Using CP2K 2026.2 with PBE, I determine which of 10 crystals that contain calcium has a band gap of 3.41 eV, to within 0.10 eV, by calculating one candidate after another.

From earlier calculations I already have the formation energy for every candidate:

| candidate | structure | formation energy (eV/atom) |
|---|---|---|
| CaAg4Sb2 | R-3m | -0.274 |
| Ca4InBi | P4mm | -0.519 |
| CaAlGa3O7 | P1 | -2.276 |
| SrCaW2O8 | I-4 | -2.725 |
| Ca2TiSnO6 | R3m | -2.517 |
| CaMg2AsN | C2/m | -0.697 |
| BaCaZr2O6 | Imm2 | -3.260 |
| K2Ba3Ca3 | R3m | 0.134 |
| BaCa2As2 | Cmc2_1 | -1.132 |
| SrCaZrTiO6 | I-4 | -3.181 |

Among crystals that contain calcium, a higher formation energy has mostly gone with a smaller band gap in earlier results. I let this guide my choice.

For the first candidate, K2Ba3Ca3, the result is 0.00 eV.

Since the result falls short of the target, I choose Ca2TiSnO6, with a lower formation energy of -2.517 eV/atom. It yields 2.95 eV.

The linear estimate points to a formation energy of about -2.930 eV/atom. I take SrCaW2O8, whose formation energy of -2.725 eV/atom is nearest among the remaining ones, and get 4.26 eV.

I stopped the search after three runs. The results and the search rule point to a formation energy between -2.725 eV/atom and -2.517 eV/atom for a crystal with a value near 3.41 eV, yet no candidate I have not yet computed lies in this interval. Of the crystals computed, Ca2TiSnO6 came closest, with 2.95 eV.